Search over pressure for a set change in volume per atom in C (diamond)

Calculations with LDA, run in Quantum ESPRESSO, are used to find the pressure at which C (diamond) has a change in volume per atom of -0.6 % to within 0.1 %. Runs can be performed only at 3, 6, 9 and 12 GPa.

A first run at 9 GPa yields -1.9 %.

This lies below the target, and one point gives no direction. A second run at 12 GPa returns -2.4 %.

By a linear estimate the target lies at about 1.2 GPa. The nearest setting is 3 GPa, and it returns -0.6 %.

That is close enough to -0.6 %, and the search finishes here.

The table below gives every run, in chronological order.

| pressure (GPa) | change in volume (%) |
|---|---|
| 9 | -1.9 |
| 12 | -2.4 |
| 3 | -0.6 |